### Which of the crystals of space group P-4m2 reaches the wanted band gap?

We search 11 crystals of space group P-4m2 for one with a band gap of 1.4 eV, within 0.1 eV, and calculate each candidate in turn with G0W0@PBE in VASP. We relax the crystal structures with PBE before these calculations. The table lists the mean atomic mass of each candidate, which is already known.

| candidate | mean atomic mass (u) |
|---|---|
| LaNbO4 | 49.3 |
| ScTaO4 | 48.3 |
| InBN2 | 38.4 |
| LaTaO4 | 64.0 |
| ScInCdC2 | 59.2 |
| TaAlO4 | 45.3 |
| Hf2NiPtGe2 | 126.0 |
| NbAlO4 | 30.6 |
| YNbO4 | 41.0 |
| Ti2Co2SbAs | 68.4 |
| Si5Ge6Sn | 57.9 |

We choose candidates using a trend from earlier results for crystals of space group P-4m2: where the mean atomic mass is higher, the band gap is mostly smaller.

First comes TaAlO4, with a result of 4.4 eV.

The result is too high. Next comes Hf2NiPtGe2, whose mean atomic mass is higher at 126.0 u, and it yields 0.7 eV.

The value falls short, and Ti2Co2SbAs (mean atomic mass 68.4 u, which is lower) comes next, giving 1.4 eV.

So this crystal is the one we look for, found after three runs.